# Finding a wanted elastic constant C44 among crystals that contain rhenium

We search 11 crystals that contain rhenium for one with an elastic constant C44 of 70 GPa, within 4 GPa. Each candidate is calculated in turn with r2SCAN in the unnamed plane-wave code. Here are the formation energies of the candidates, from calculations done before.

```
candidate            formation energy (eV/atom)
Ba2LiReO6 (Fm-3m)                        -2.592
NbRe2 (CdI2 type)                        -0.074
Ca2LiReO6 (Fm-3m)                        -2.474
Sr2MgReO6 (Fm-3m)                        -2.724
Re2W3 (R-3m)                              0.053
ReO3 (ReO3 type)                         -1.757
LiRePb2O6 (Fm-3m)                        -1.645
ReW3 (P4_2/mmc)                           0.133
Fe7RhRe4Si4 (P-43m)                       0.060
Ta2Re3 (R-3m)                            -0.251
Sr2LiReO6 (Fm-3m)                        -2.574
```

The choice is guided by a trend seen in earlier results for crystals that contain rhenium: a higher formation energy mostly means a higher elastic constant C44.

We start with ReO3, which gives 75 GPa. Too high, so we pick a lower formation energy. For Ca2LiReO6, with -2.474 eV/atom, we get 71 GPa. This crystal meets the target of 70 GPa, so the search stops after two runs.